Which of 13 antimony-doped crystals has a maximum gap near the Fermi level of 1.08 eV, within 0.03 eV? The maximum gap near the Fermi level is calculated for one candidate at a time. The calculations use rev-vdW-DF2 in Quantum ESPRESSO. Each candidate's distance to the site's neighbours comes from an earlier calculation. The table gathers these values.

```
candidate	crystal structure	defect	mean distance to neighbours (Å)
GeBi4Te7	P-3m1	Sb-doped, cell of 36 atoms	3.1841
MgPb3O4	P4mm	Sb-doped, cell of 32 atoms	2.0976
Sc4GeTe7	P-3m1	Sb-doped, cell of 36 atoms	2.9665
Al8Se7S	Pm	Sb-doped, cell of 32 atoms	2.6400
Mo4Te7S	P3m1	Sb-doped, cell of 36 atoms	2.8740
WMoTeSe3	P3m1	Sb-doped, cell of 24 atoms	2.7090
Mo2Te3Se	P3m1	Sb-doped, cell of 24 atoms	2.7392
SiSn2S4	P2_1/c	Sb-doped, cell of 28 atoms	2.7031
SnPb3O4	P4mm	Sb-doped, cell of 32 atoms	2.1289
PbSe	Cmcm	Sb-doped, cell of 24 atoms	3.1640
Mo2SeS3	P-6m2	Sb-doped, cell of 36 atoms	2.8011
W3MoSe8	P-6m2	Sb-doped, cell of 36 atoms	2.7483
Sc2Ge2Te5	P-3m1	Sb-doped, cell of 36 atoms	2.8742
```

For antimony-doped crystals, earlier results link two properties. When the distance to the site's neighbours is larger, the maximum gap near the Fermi level is mostly smaller. The search follows this trend.

Start with Sb-doped PbSe. The calculation gives 0.42 eV. That is too low. So the next crystal should have a smaller distance to the site's neighbours. The choice is Sb-doped SiSn2S4, with a distance to the site's neighbours of 2.7031 Å. It gives 1.09 eV. The search ends here. This crystal is the one sought.